The aim is to find the biaxial strain in the (001) plane at which the mean nearest-neighbour distance of Co2NiPt3 (C2/m) equals 2.5671 Å to within 0.0020 Å. I use PBEsol calculations carried out with VASP 6.6.1. Only the settings -1.5, -1, -0.5 and 0 % could be computed, so the answer has to be chosen from among them.

The initial run at -1 % gives a value of 2.5720 Å.

At this point my result was too high. It is known that stretching a crystal usually moves its atoms apart, so the next setting I chose was -1.5 %, and it yielded 2.5644 Å. I could not find a setting that reaches 2.5671 Å within the tolerance. The neighbouring settings -1.5 % and -1 % bracket the target, yet both miss it. I report -1.5 % as the closest, at 2.5644 Å, and a straight line between the two results crosses the target at roughly -1.32 %.